Our task is to find, among 12 crystals that contain antimony, a crystal with an elastic constant C33 of 151.9 GPa, within 5.0 GPa. Each candidate is calculated in turn with PBEsol, using the unnamed plane-wave code.

Each candidate's mean nearest-neighbour distance is already available from earlier calculations, and the table below sets these values out.

```json
[
  {"candidate": "ScAlSb2O6 (R3m)", "mean nearest-neighbour distance (Å)": 1.96},
  {"candidate": "KGeSb (P6_3mc)", "mean nearest-neighbour distance (Å)": 2.95},
  {"candidate": "Ga2InSbAs2 (P3m1)", "mean nearest-neighbour distance (Å)": 2.54},
  {"candidate": "In6SbAs4P (P3m1)", "mean nearest-neighbour distance (Å)": 2.63},
  {"candidate": "Al2Ga4Sb3As3 (P3m1)", "mean nearest-neighbour distance (Å)": 2.51},
  {"candidate": "B5SbAs3P (R3m)", "mean nearest-neighbour distance (Å)": 2.05},
  {"candidate": "GeSb2O6 (R3)", "mean nearest-neighbour distance (Å)": 1.98},
  {"candidate": "Al3SbAs2 (I-4m2)", "mean nearest-neighbour distance (Å)": 2.51},
  {"candidate": "PbSb2O6 (R3)", "mean nearest-neighbour distance (Å)": 2.06},
  {"candidate": "AlIn2Sb2As (P3m1)", "mean nearest-neighbour distance (Å)": 2.68},
  {"candidate": "SnSb2O6 (R3)", "mean nearest-neighbour distance (Å)": 2.04},
  {"candidate": "AlGa2Sb2As (P3m1)", "mean nearest-neighbour distance (Å)": 2.55}
]
```

Among crystals that contain antimony, a larger mean nearest-neighbour distance has mostly gone together with a lower elastic constant C33 in earlier results. We use this trend to decide which candidate to try next. The search opens with AlIn2Sb2As, whose calculated elastic constant C33 is 93.5 GPa. As the last result is too low, we pick Al2Ga4Sb3As3, whose mean nearest-neighbour distance of 2.51 Å is smaller, and find 118.9 GPa. Since the value is too low, the search turns to a smaller mean nearest-neighbour distance, choosing PbSb2O6 (2.06 Å). It gives 151.4 GPa. That falls within the tolerance, so the search ends here with this crystal after three runs.